Target: volume per atom of Pt (fcc) equal to 15.5 Å³, within 0.1 Å³. The pressure needed is found from SevenNet-0 calculations in SevenNet. Calculations can be carried out at 0, 5, 10 and 20 GPa and at no other settings.

Run 1, at 0 GPa: 15.8 Å³. Because pressure lowers the volume per atom, and the value obtained so far is too high, the search was moved to 10 GPa. This run gave 15.2 Å³. By a straight line through the two latest results, the target lies at about 5.0 GPa. The run at 5 GPa, nearest to it, gives 15.5 Å³. This falls within the tolerance, so no further settings were tried.